**Worked exercise: screening crystals of two elements for a given degree of spin polarisation near the Fermi level**

Out of 10 crystals of two elements, the aim was to find one with a degree of spin polarisation near the Fermi level of 35 %, allowing 2 %. Candidates were calculated one after another with BLYP in SIESTA. The volume per atom of each candidate was already known from earlier calculations and is listed below.

| candidate | volume per atom (Å³) |
|---|---|
| CoCu (NiAs type) | 11.847 |
| AlCo3 (Immm) | 11.974 |
| VO2 (P4_2/mnm) | 10.262 |
| CoRu (CsCl type) | 13.169 |
| Co3Cu (C2/m) | 11.635 |
| TiCo (CsCl type) | 13.702 |
| Co3Pd (C2/m) | 12.807 |
| CoRu3 (Pmm2) | 13.696 |
| CoRu (NiAs type) | 13.059 |
| CoNi (NiAs type) | 11.242 |

Earlier data on crystals of two elements showed a larger volume per atom mostly paired with a lower degree of spin polarisation near the Fermi level. The next candidate was chosen with this in mind.

We began with CoNi and obtained 73 %. Since the last result was too high, a candidate with a larger volume per atom was taken. For Co3Pd (12.807 Å³), 75 % was obtained. For Co3Pd, the result went the wrong way despite the rule of thumb. Clearly volume per atom was not all that mattered, and the search continued. Being too high, the result led to the choice of TiCo, a crystal with a larger volume per atom of 13.702 Å³, which yielded 34 %. With the value inside the tolerance around the target of 35 %, this crystal was the answer, found after three runs.